An effective electron mass of 0.083 mₑ, within 0.020 mₑ, is wanted from one of 13 crystals of two elements. Calculations with LDA in SIESTA 5.4.2 test the candidates one after another. The minimum direct gap of every candidate is known from earlier calculations. The table lists them.

\begin{tabular}{lrr}
\hline
candidate & structure & minimum direct gap (eV) \\
\hline
Si9Ge5 & R3m & 0.88 \\
Ga2O3 & R-3c & 3.08 \\
InS & P6\_3/mmc & 0.72 \\
SnO2 & P6\_3/mmc & 1.17 \\
Na3Sb & P6\_3/mmc & 0.50 \\
IrP2 & P2\_1/c & 1.58 \\
InI & Cmcm & 0.92 \\
Li3As & P6/mmm & 1.20 \\
SnO2 & P4\_2/nmc & 0.81 \\
CdTe & wurtzite & 0.74 \\
Li2O & Pn-3m & 3.21 \\
Si6Ge & R3m & 1.25 \\
BaTe & rock salt & 2.15 \\
\hline
\end{tabular}

Among crystals of two elements, those with a larger minimum direct gap mostly have a larger effective electron mass, according to earlier results. The search follows this.

Starting with IrP2, we obtain 0.905 mₑ. Since the value is too high, the next candidate has a smaller minimum direct gap. That is Na3Sb, with 0.50 eV. Its result is 0.075 mₑ. This is the crystal we looked for.